### Searching crystals of space group P4mm for a target mean nearest-neighbour distance

The goal is a mean nearest-neighbour distance of 2.07 Å, within 0.04 Å, among 11 crystals of space group P4mm. We calculate candidates one by one with rev-vdW-DF2 in VASP. For each candidate we already know the mean atomic mass, as listed below.

| candidate | mean atomic mass (u) |
|---|---|
| MgGe2Sn3O6 | 52 |
| Sc2CoIrO6 | 44 |
| CdCuSn2O4 | 60 |
| CdCuGe2O4 | 48 |
| Pb4TeSe3 | 149 |
| SnPbSe2 | 121 |
| ZnCu2SnO4 | 47 |
| Al2TlSbC | 78 |
| ZrTi2Pb3O9 | 64 |
| CdCuPb2O4 | 82 |
| Zn2CdSn3O6 | 58 |

Earlier results for crystals of space group P4mm show that those with a higher mean atomic mass mostly have a larger mean nearest-neighbour distance. We use this to guide the choice.

Our first calculation, for Sc2CoIrO6, yields 1.98 Å. We need a higher result, so we take MgGe2Sn3O6, with a higher mean atomic mass of 52 u. The calculation gives 2.12 Å. From the last two points, a straight line gave about 49 u for the mean atomic mass at the target. CdCuGe2O4, with 48 u, was nearest among those left and gave 2.07 Å. This crystal meets the target of 2.07 Å, so the search ends after three runs.